## A target volume per atom among crystals of space group Imm2

Which of 16 crystals of space group Imm2 has a volume per atom of 28.46 Å³, within 0.90 Å³? We calculate the volume per atom for one candidate at a time, with PBE in VASP.

The mean atomic mass needs no new calculation. The table shows it for each candidate.

```
candidate  mean atomic mass (u)
SrCl2                      52.8
AlIn2As3                   80.2
Nd3Si2I                   102.6
PN                         22.5
Si5Ge                      35.5
KCaHfSbO6                  47.5
Be3Se2S                    36.2
PbS                       119.6
In3BiSb2                  132.8
In2Te2O                   100.2
SrO                        51.8
NaI                        74.9
Be3TeSe2                   52.1
GaAs                       72.3
Al3As2N                    40.8
Ga3SbAs2                   80.1
```

The choice follows a trend from earlier results for crystals of space group Imm2: a higher mean atomic mass mostly comes with a larger volume per atom. We start with Si5Ge. The result is 20.93 Å³. Below the target. Next comes GaAs, with a higher mean atomic mass of 72.3 u. It gives 19.37 Å³. The rule of thumb fails for GaAs. Its value moves the wrong way. The mean atomic mass explains only part of the trend. The search continues. We need a higher value, so we move to a higher mean atomic mass. Nd3Si2I has 102.6 u and gives 28.84 Å³. This is the crystal we are looking for, so the search ends.